Calculations with vdW-DF-cx, performed in SIESTA 5.4.2, were used to establish at which biaxial strain in the (001) plane the mean nearest-neighbour distance of KSrHfBiO6 (F-43m) came to 2.2396 Å within a tolerance of 0.0008 Å. The calculations were restricted to 0, +0.75, +1.5 and +2.25 %, and no other settings were available.

The initial setting was 0 %, for which 2.2348 Å was obtained. The current value was too low, and because stretching a crystal usually moves its atoms apart, the search turned to the side this implied. At +0.75 % the result was 2.2399 Å. As this was within the tolerance, the search stopped at that point. Interpolation between the runs indicated that exactly 2.2396 Å would be reached at about +0.706 %.